The target is a change in volume per atom of -1.42 % ± 0.20 % for GaInAsP (P3m1). The required pressure is found from GFN1-xTB runs in tblite. Calculations are available only at 1, 2, 3 and 4 GPa.

The run at 2 GPa returns -2.86 %.

Since the result is too low and a single run fixes no direction, 4 GPa is tried next and gives -5.31 %.

A straight line through the last two runs reaches the target at about 0.8 GPa. The nearest available setting, 1 GPa, gives -1.49 %.

This satisfies the tolerance, and the search is complete after three runs.